### ZnGa2O4 (spinel): finding the share of Ga replaced by Sc that gives a target volume per atom

This section finds the share of Ga replaced by Sc that gives ZnGa2O4 (spinel) a volume per atom of 12.2 Å³, within 0.1 Å³. All runs used PBE as implemented in Quantum ESPRESSO 7.5. Only 0, 25, 50, 75 and 100 % are available as settings for the runs.

Starting at 75 %, we obtain 11.8 Å³. Too low. The next run, at 50 %, shows which way to go: it gives 11.5 Å³.

The step was in the wrong direction. A run at 100 %, on the other side, gives 12.2 Å³. This is within the tolerance, and the search ends.